Among 10 crystals that contain gallium, which reaches a minimum direct gap of 0.693 eV to within 0.100 eV? VASP 6.6.1 calculations with TPSS, one candidate at a time, will tell. All crystal structures had been relaxed with PBEsol before these calculations. The table gives the known mean atomic mass of every candidate.

| candidate | structure | mean atomic mass (u) |
|---|---|---|
| GaInAsP | Pmm2 | 73 |
| GaB2Sb2As | Imm2 | 68 |
| AlGa3O6 | R3 | 33 |
| GaAlN2 | P3m1 | 31 |
| AlGaB2N4 | Cm | 22 |
| AlGa2InS6 | Cm | 47 |
| Ga4As3P | Pmm2 | 67 |
| ScGaN2 | P3m1 | 36 |
| Al2GaSb2As | Imm2 | 74 |
| AlGa2In2P5 | R3m | 55 |

The mean atomic mass serves as a guide here, since earlier results for crystals that contain gallium show that a higher mean atomic mass mostly comes with a smaller minimum direct gap. First run: GaB2Sb2As, giving 1.154 eV. Above the target. Next is Al2GaSb2As, whose mean atomic mass is higher at 74 u, with a result of 0.722 eV. It meets the target 0.693 eV, and the search ends with this crystal.